The task is to find the biaxial strain in the (100) plane at which the mean nearest-neighbour distance of TiTaSi4 (Amm2) reaches 2.4902 Å, within 0.0010 Å. This is determined by calculations with MACE-MPA-0 in MACE 0.3.16. Only the settings -1.6, -0.8, 0, +0.8 and +1.6 % can be run.

At 0 %, the calculated value is 2.5028 Å.

Given that the present value is too high and that stretching a crystal usually moves its atoms apart, the appropriate next setting is -1.6 %. It gives 2.4897 Å. The result is within the tolerance, so no further runs are needed. Total: two runs.